Search over share of Cu replaced by Zn for CaCu5 (P6/mmm), target volume per atom 13.830 Å³ within 0.080 Å³, using LDA in SIESTA. Runs are possible only at 0, 20, 60 and 80 %.

At 60 % the result is 15.009 Å³.

Too high, and the direction is not yet known, so a second run at 20 %: 14.245 Å³.

Still short of the target. Continuing to 0 % gives 13.816 Å³.

This lies within tolerance. No further runs are needed.